Among 11 crystals that contain beryllium, a crystal with a volume per atom of 18.85 Å³, within 0.60 Å³, is sought. Candidates are calculated one after another with MACE-MPA-0+D3(BJ), using MACE.

Values of mean atomic mass, already available for each candidate, are as follows.

```
candidate      structure  mean atomic mass (u)
BeCd3Se2S2          Cmm2                 71.04
ZnBe6CdO8           Imm2                 22.49
BeSe            wurtzite                 43.99
Be2SiGeAs3P           P1                 46.81
Mg2ZnBe2O5          Imm2                 21.20
BeS            NiAs type                 20.54
BeS          zinc blende                 20.54
Zn2Be3Cd2S7          R3m                 43.36
BeCd2HgTe4          Pmm2                118.10
BeCdTeSe            P3m1                 82.00
Mg3Be2O5            Imm2                 17.09
```

In earlier results for crystals that contain beryllium, the volumes per atom and mean atomic masses mostly rise together: a higher mean atomic mass goes with a larger volume per atom. The search draws on this.

For ZnBe6CdO8, the first candidate, the result is 8.99 Å³. This is below the target, so a crystal with a higher mean atomic mass is taken next. The choice is BeCd3Se2S2, whose mean atomic mass is 71.04 u, and it gives 23.43 Å³. A linear estimate through the last two points indicates a mean atomic mass of about 55.64 u for the target. The remaining candidate nearest to this is Be2SiGeAs3P, at 46.81 u, which gives 18.45 Å³. The crystal thus meets the target of 18.85 Å³, and the search concludes.